**Setting the mean nearest-neighbour distance of ZnGeN2 (P2_1/c) by means of the biaxial strain in the (001) plane**

This section determines the biaxial strain in the (001) plane at which ZnGeN2 (P2_1/c) has a mean nearest-neighbour distance of 1.9094 Å, to within 0.0008 Å, using MACE-MPA-0 calculations in MACE. Only a fixed set of settings could be run, namely -1.5, -0.75, 0, +0.75 and +1.5 %.

The starting point was 0 %, where the value came out as 1.9132 Å. It is known that stretching a crystal usually moves its atoms apart. Because the current value was too high, this pointed to -1.5 % as the next setting, and the run there gave 1.9055 Å. A linear estimate from the last two results puts the target near -0.74 %. I used the closest available setting, -0.75 %, which gave 1.9093 Å. This falls within the tolerance, and the search was complete.